MoSe2 (P6_3/mmc): the biaxial strain in the (0001) plane that gives a chosen band gap

The band gap of MoSe2 (P6_3/mmc) is to be brought to 1.766 eV, within 0.007 eV, by choosing the biaxial strain in the (0001) plane. The calculations use PySCF with B3LYP. Relaxation of the crystal structures had been done with PBE+D3(BJ) before the present calculations. Calculations can be done at -3, -2, -1 and 0 % and at no other setting.

The search begins at -1 %, with a result of 1.747 eV.

The result falls short of the target, and a single run gives no direction. A second run at 0 % yields 1.712 eV.

A linear estimate from the last two runs puts the target at about -1.5 %. The nearest available setting, -2 %, gives 1.782 eV.

Since -2 % and -1 % are neighbours and their results bracket 1.766 eV without either falling within the tolerance, the search stops here. Of the two, -2 % is closer, at 1.782 eV, and a straight line between them meets the target at about -1.5 %.